Tuning the band gap of ZnSiN2 (P3m1) by biaxial strain in the (0001) plane

Here the biaxial strain in the (0001) plane is varied until the calculated band gap of ZnSiN2 (P3m1) lies within 0.01 eV of 0.55 eV. All runs use PBE in VASP. Calculations are limited to a fixed set of settings, namely 0, +0.75, +1.5 and +2.25 %.

At 0 %, the starting point, the result is 0.61 eV. With the starting setting at the edge of what is available and its result above the target, the search can only proceed in one direction. It moves to +0.75 %, where the calculation returns 0.55 eV. This result lies within the tolerance around the target of 0.55 eV, so the search stops here after two runs.